### Target electron mean free path at 300 K for ZrB2 (P6/mmm): search over the pressure

We search for the pressure that brings the electron mean free path at 300 K of ZrB2 (P6/mmm) to 48.78 nm ± 0.30 nm. All runs use r2SCAN in the unnamed code. Only the settings 0, 2.5, 5 and 10 GPa can be used.

The first run, at 0 GPa, gives 47.20 nm. The first run used a setting at one end of the range. Its result was too low. Only settings on one side remain, so the next run uses 5 GPa. It gives 50.52 nm. A linear estimate from the last two runs puts the target near 2.4 GPa. We run at 2.5 GPa, the closest setting, and get 48.87 nm. This is within the tolerance, so the search ends.